We asked at which biaxial strain in the (0001) plane the volume per atom of PtRu4 (P-3m1) reaches 13.829 Å³, to within 0.030 Å³, and answered this with r2SCAN calculations in VASP. Runs could be performed only at -3, -2, -1 and 0 %.

The search begins at 0 %, with a result of 13.933 Å³. Our value is too high. We know that stretching a crystal usually gives it more volume, so the next setting to try is −2 %, and it yields 13.579 Å³. Fitting a straight line to the last two points gives an estimate of about −0.6 %. The next run is at the nearest available setting, −1 %, and gives 13.761 Å³. The search ends without a setting that satisfies the tolerance. Although the target of 13.829 Å³ falls between the results at −1 % and 0 %, both miss it by more than the tolerance. The nearer result is that of −1 %, at 13.761 Å³, and interpolating linearly gives about −0.6 %.